This search goes through 8 crystals of four elements to find one with a Young's modulus of 35 GPa within 8 GPa. The calculations use PET-MAD-S 1.6 in UPET 0.3.1, one crystal at a time. The table below gives the mean nearest-neighbour distance of the candidates, as obtained in earlier calculations.

| candidate | structure | mean nearest-neighbour distance (Å) |
|---|---|---|
| YScInN3 | C2/m | 2.269 |
| TaNb3WC5 | R3m | 2.220 |
| HfMoSiC | R3m | 2.289 |
| Zn4Te2SeS | Cm | 2.448 |
| Cd7Te5SeS | Cm | 2.721 |
| Ga5In3As4N4 | P3m1 | 2.204 |
| MgCdGe2P4 | I-4 | 2.392 |
| ZrWGe4O8 | P2/m | 1.966 |

Since earlier results for crystals of four elements show that a larger mean nearest-neighbour distance mostly goes with a lower Young's modulus, the mean nearest-neighbour distance serves as a guide in this search.

We start with Ga5In3As4N4, which gives 93 GPa. Since the value is too high, the next candidate is HfMoSiC, with a larger mean nearest-neighbour distance of 2.289 Å. Its result is 237 GPa. The step to HfMoSiC increased the distance to the target. Clearly the mean nearest-neighbour distance does not account for everything, so we continue. To bring the value down, we go to a larger mean nearest-neighbour distance. The candidate Cd7Te5SeS, at 2.721 Å, gives 35 GPa. It matches the target of 35 GPa within the tolerance, and the search stops after three runs.